**Longitudinal speed of sound across crystals of space group P2/m: finding a match to the target**

The search covers 14 crystals of space group P2/m, looking for a longitudinal speed of sound of 3.6 km/s within 0.2 km/s, and each candidate is calculated individually with PET-OMat-S in UPET 0.3.1. Here are the values of mean nearest-neighbour distance for the candidates, all from earlier calculations:

| candidate | mean nearest-neighbour distance (Å) |
|---|---|
| AlNiCu2 | 2.50 |
| HfTi7N8 | 2.12 |
| Y2ScInN4 | 2.35 |
| CaGa2C2 | 2.12 |
| Sn4Te2SeS | 3.03 |
| TiNb2N3 | 2.17 |
| V4GeSn3 | 2.59 |
| Co3AuSn4 | 2.58 |
| Sc7GaN8 | 2.23 |
| Sc4Fe3CoRh4 | 2.59 |
| In2NiAu | 2.70 |
| In6CoCu2Pd3 | 2.69 |
| HfTi2MoC4 | 2.19 |
| Co5Pt | 2.49 |

In earlier results for crystals of space group P2/m, those with a larger mean nearest-neighbour distance have mostly had a lower longitudinal speed of sound, and this guides the choice here.

The first candidate is Co3AuSn4, and its longitudinal speed of sound comes out at 4.0 km/s.

The result is too high, so a crystal whose mean nearest-neighbour distance is larger comes next. That is Sc4Fe3CoRh4 (2.59 Å), which gives 5.1 km/s.

For Sc4Fe3CoRh4 the value went the wrong way despite the rule of thumb, which shows that the mean nearest-neighbour distance alone does not decide the outcome. Even so, the search goes on. As the result lies above the target, the search continues with In2NiAu, where the mean nearest-neighbour distance is larger at 2.70 Å, and obtains 3.6 km/s.

This is the crystal we were looking for, so the search stops here.